How biaxial strain in the (110) plane controls the magnetocrystalline anisotropy per volume of Fe (bcc)

We look for the biaxial strain in the (110) plane that gives Fe (bcc) a magnetocrystalline anisotropy per volume of -0.091 MJ/m³, to within 0.020 MJ/m³. Each run is a PBEsol calculation in GPAW 26.7.0. Only a limited set of settings is available. It consists of 0, +1, +2 and +3 %.

At 0 %, the first run gives 0.000 MJ/m³. The first run used the setting at one end of the range. Its result was too high. Only settings on one side remain, so +2 % comes next. It gives -0.216 MJ/m³. A straight line through the last two runs reaches the target near +0.8 %. The closest available setting is +1 %. It gives -0.102 MJ/m³. The search ends at +1 %. Its value of -0.102 MJ/m³ lies within the tolerance. Total: three runs.